**Value of the share of Ge replaced by Si for a chosen lattice parameter c in NiPd2PtGe4 (Pm)**

At which share of Ge replaced by Si does the lattice parameter c of NiPd2PtGe4 (Pm) reach 5.91 Å, within 0.01 Å? PBEsol calculations in VASP 6.6.1 answer this. Calculations are available only at the following settings: 0, 25, 50, 75 and 100 %.

The run at 0 % comes first and gives 6.06 Å. Because the first setting lay at the limit of the range and the value came out too high, only one side is left to search. The run at 25 % gives 6.03 Å. The last step went the right way but not far enough, so the next run is at 50 %. It gives 5.99 Å. By a linear estimate, the target lies at about 100 %. The next run uses the nearest available setting, 100 %, and gives 5.91 Å. The target of 5.91 Å is thus met within the tolerance, and the search stops here.